The aim was a minimum direct gap of 3.37 eV for BN (P6_3/mmc), within 0.01 eV, by adjusting the strain along [0001] under uniaxial stress. All runs were LDA calculations in PySCF 2.15.1. For the geometries, I used structures that had been relaxed with rev-vdW-DF2 beforehand. The calculations can only be run at -2.4, -1.6, -0.8 and 0 %.

Starting at −0.8 %, I obtained 3.34 eV. Too low, then, though from one point there's no telling which way to go. I therefore did a second run at −2.4 %, which came out at 3.27 eV. A linear estimate from the last two points puts the target at roughly −0.11 %, so the next run was at 0 %, the closest available setting, giving 3.37 eV. That falls within the tolerance, so no further runs were needed.